# Hf3N4 (Fd-3m): volume per atom against pressure

The volume per atom of Hf3N4 (Fd-3m) should come to 12.96 Å³, within 0.02 Å³. Runs with PBEsol in the unnamed plane-wave code search for the pressure that gives it. The only available settings are -2, -1, 0, 0.3, 0.7, 1.5, 3, 5, 7.5 and 10 GPa.

First run at 0 GPa: 13.04 Å³. Pressure lowers the volume per atom. With the current value too high, the next setting is 1.5 GPa, which yields 12.95 Å³. The run at 1.5 GPa gives 12.95 Å³, which meets the target of 12.96 Å³.